**Screening crystals that contain gallium for a wanted Young's modulus**

The aim is to find which of 12 crystals that contain gallium has a Young's modulus of 59.2 GPa, within 4.0 GPa. The Young's modulus is calculated for one candidate at a time with r2SCAN+D4 in VASP.

Earlier calculations give the following values of mean nearest-neighbour distance for the candidates.

```
candidate        structure  mean nearest-neighbour distance (Å)
AlGaIn2As2P2          Pmm2                                2.446
Ga2Au         antifluorite                                2.630
AlGaIn2As4            Pmm2                                2.506
GaP            zinc blende                                2.352
GaS                   R-3m                                2.330
GaSb           zinc blende                                2.645
GaAlSb2               P3m1                                2.654
GaInCu2O4             P2/m                                1.896
GaInAg2O4             P2/m                                2.042
GaAlAs2               P3m1                                2.445
Ga2AsN               P-4m2                                2.132
GaBi           zinc blende                                2.739
```

For crystals that contain gallium, earlier results show that a larger mean nearest-neighbour distance mostly goes with a lower Young's modulus, and the choice of candidates followed this trend. GaSb is calculated first, with a result of 79.8 GPa. The value lies above the target. The next candidate, GaBi, has a larger mean nearest-neighbour distance of 2.739 Å and gives 59.5 GPa. The result matches the target of 59.2 GPa within the tolerance, so this crystal is the one sought.